**Finding a crystal with a given band gap among crystals of space group C2/m**

Which of 8 crystals of space group C2/m has a band gap of 3.047 eV, within 0.030 eV? We calculated the band gap with LDA in VASP, one candidate at a time. We took the structures from earlier relaxations with PBE. The mean atomic mass of each candidate is known and given in the table.

| candidate | mean atomic mass (u) |
|---|---|
| Ge6Te3Se2S | 84.0 |
| Pt2IrTe6 | 149.8 |
| NiCu5 | 62.7 |
| AlGaO3 | 28.9 |
| Y6ScGaN8 | 47.5 |
| In3Sn2 | 116.4 |
| Si2Sn | 58.3 |
| SnO2 | 50.2 |

The choice of candidates followed a trend from earlier results for crystals of space group C2/m. In these, the band gap mostly falls as the mean atomic mass rises.

The first candidate is NiCu5. Its band gap is 0.000 eV. The value is too low. The next candidate, AlGaO3, has a lower mean atomic mass of 28.9 u and gives 3.062 eV. This is the crystal that was sought.